**On the strain along [0001] under uniaxial stress needed for a given band gap in Mg2SnF6 (P-62m)**

To find the strain along [0001] under uniaxial stress that brings the band gap of Mg2SnF6 (P-62m) to 3.856 eV within 0.008 eV, runs with PBEsol in VASP are made at several settings. Runs could be performed at -1, -0.5, 0, +0.5 and +1 % and at no other settings.

Starting at -0.5 %, the value obtained is 3.819 eV. With the result too low and no direction yet known, a second run is made at -1 %, giving 3.779 eV. A straight line through the last two runs reaches the target at about -0.04 %. The nearest available setting is 0 %, which gives 3.859 eV. The result falls within the tolerance, which concluded the search.